Our task is to find, among 10 crystals that contain cobalt, a crystal whose maximum zone-centre phonon frequency without LO shift equals 209 cm⁻¹ within 8 cm⁻¹. Calculations with HSE06 in the unnamed code are carried out for one candidate at a time. The table below lists the volume per atom of the candidates, as obtained in earlier calculations.

```
candidate	volume per atom (Å³)
CoGe2 (fluorite)	14.44
CoMo (CsCl type)	13.50
CoS (NiAs type)	12.23
Al4CoNi2Ir (Pmmm)	12.08
Al3Co (P6_3/mmc)	13.63
Nb3Co2Cu (P4/mmm)	14.08
AlGa4Co5 (P4/mmm)	11.37
CoCuAgSn (Pmmm)	14.90
InCo4Sn2Sb (I4/mmm)	16.76
Co2Sn3Pb (Fmm2)	18.31
```

The choice is guided by a tendency seen in earlier results for crystals that contain cobalt: a larger volume per atom mostly goes with a lower maximum zone-centre phonon frequency without LO shift.

1. The first candidate is AlGa4Co5. Its maximum zone-centre phonon frequency without LO shift comes out as 393 cm⁻¹.
2. Too high a value calls for a larger volume per atom. The next candidate is InCo4Sn2Sb, at 16.76 Å³, and it yields 248 cm⁻¹.
3. Assuming a straight-line relation between the last two results, we arrive at a volume per atom of about 18.21 Å³. Taking Co2Sn3Pb, at 18.31 Å³ the nearest remaining, we find 215 cm⁻¹.

The value is within the tolerance of the target, and this crystal is the one sought.